Which of 9 crystals that contain silver has a minimum direct gap of 3.1 eV, within 0.1 eV, is determined by calculating the minimum direct gap for one candidate at a time with HSE06 in the unnamed code. All structures had previously been relaxed using PBEsol. The table below lists the known mean atomic mass of each candidate.

<table>
<tr><th>candidate</th><th>mean atomic mass (u)</th></tr>
<tr><td>Li3Ag5O4 (C2/m)</td><td>52.0</td></tr>
<tr><td>AgGaS2 (I-42d)</td><td>60.4</td></tr>
<tr><td>AgH2N (I-4)</td><td>31.0</td></tr>
<tr><td>GaAgTeSe (I2_12_12_1)</td><td>96.0</td></tr>
<tr><td>Ba2Ag2SbP (P-6m2)</td><td>107.2</td></tr>
<tr><td>LaAgSO (P3m1)</td><td>73.7</td></tr>
<tr><td>Ba2Ag2AsP (P-6m2)</td><td>99.4</td></tr>
<tr><td>Na3LiAgBr2Cl3 (Imm2)</td><td>45.0</td></tr>
<tr><td>CoAgO2 (P6_3/mmc)</td><td>49.7</td></tr>
</table>

The choice is guided by earlier results for crystals that contain silver, in which a higher mean atomic mass mostly came with a smaller minimum direct gap.

For Na3LiAgBr2Cl3, the first candidate, a minimum direct gap of 4.6 eV is obtained. As the last value lies above the target, LaAgSO, with a higher mean atomic mass of 73.7 u, follows. It yields 1.1 eV. The last two results, joined by a straight line, point to a mean atomic mass of about 57.3 u. The candidate AgGaS2, with 60.4 u, lies closest and gives 2.2 eV. A linear estimate from the last two results places the target at a mean atomic mass near 49.5 u. The closest remaining candidate is CoAgO2, at 49.7 u, which yields 3.1 eV. This result is close enough to 3.1 eV, and the crystal is taken as the one sought. In total, four runs were made.